**Screening of films that contain oxygen by electron affinity**

One candidate at a time, LDA calculations in SIESTA 5.4.2 are used to find which of 11 films that contain oxygen reaches an electron affinity of 6.441 eV, to within 0.100 eV. Geometries: relaxed earlier with PBEsol.

The table below lists the band gap for each candidate, as obtained in earlier calculations.

```
candidate         crystal structure    film  band gap (eV)
YAlO3(11-20)                   R-3c   5.3 Å           4.06
MgZn2CdO4(11-20)               P3m1   5.0 Å           1.45
Y2Si2O7(110)                   C2/m  10.7 Å           4.29
SiO2(110)                    C222_1   8.7 Å           5.24
SnO2(001)                  P4_2/mnm   6.4 Å           0.66
SrHfO3(100)                    Pnma   5.8 Å           3.45
Li4TaAlO6(010)                 Amm2   5.2 Å           3.05
TaInO4(001)                    P2/c   5.2 Å           2.59
AlGaO3(11-20)                   R3c   9.8 Å           2.21
LiTaO3(11-20)                   R3c  10.3 Å           3.31
ZrHfO4(010)                  P2_1/m   5.4 Å           2.94
```

For films that contain oxygen, a larger band gap has mostly been found together with a smaller electron affinity in earlier results. The next candidate was selected on this basis.

1. The first candidate is Li4TaAlO6(010). Its electron affinity comes out as 2.433 eV.
2. Since the result is too low, SnO2(001) follows, its band gap being smaller at 0.66 eV. It gives 6.377 eV.

This result meets the target of 6.441 eV, so the crystal sought has been found, after two runs.